A crystal with a chosen net spin moment per atom from among films that contain iron

The question here is which of 14 films that contain iron has a net spin moment per atom of 1.4 μB, within 0.1 μB. The net spin moment per atom is calculated with PBEsol in GPAW, for one candidate at a time.

Previous calculations have already established the density of states near the Fermi level of the candidates, and these values are listed here.

| candidate | crystal structure | film | DOS within 0.2 eV of the Fermi level (states/eV per atom) |
|---|---|---|---|
| Fe2Ni3(100) | C2/m | 10.7 Å | 1.000 |
| Fe3Sn(0001) | P6_3/mmc | 8.5 Å | 0.744 |
| Fe3NiPt(001) | – | 13 Å, Pt at the surface | 0.874 |
| FeRu2Pb(110) | Heusler | 8.8 Å | 1.177 |
| FePd3(111) | Cu3Au type | 6.6 Å | 0.923 |
| MnFe6(100) | C2/m | 4.4 Å | 1.343 |
| MnFeNi2(110) | Pmmm | 8.1 Å | 1.260 |
| MnAl2FeSn2(001) | P-4m2 | 12.0 Å | 0.688 |
| FeMoSi2(100) | P2_1 | 9.3 Å | 0.845 |
| MnAlFe2(110) | Heusler | 6.0 Å | 1.564 |
| Fe3Ni5Pd2B10(010) | – | 7 Å, Pd at the surface | 0.439 |
| MgFeO2(11-20) | R-3m | 8.9 Å | 0.201 |
| CrFeTeSe(11-20) | P3m1 | 5.8 Å | 0.724 |
| Fe5Ni2(100) | C2/m | 4.1 Å | 1.201 |

The candidates are chosen with a rule drawn from earlier results for films that contain iron, in which those with a higher density of states near the Fermi level have mostly shown a larger net spin moment per atom.

For the first candidate, CrFeTeSe(11-20), the net spin moment per atom is found to be 0.7 μB. Being too low, this points towards a higher density of states near the Fermi level. The candidate Fe2Ni3(100), with a density of states near the Fermi level of 1.000 states/eV per atom, gives 1.5 μB. The value lies within the tolerance, so this is the crystal the search was meant to find.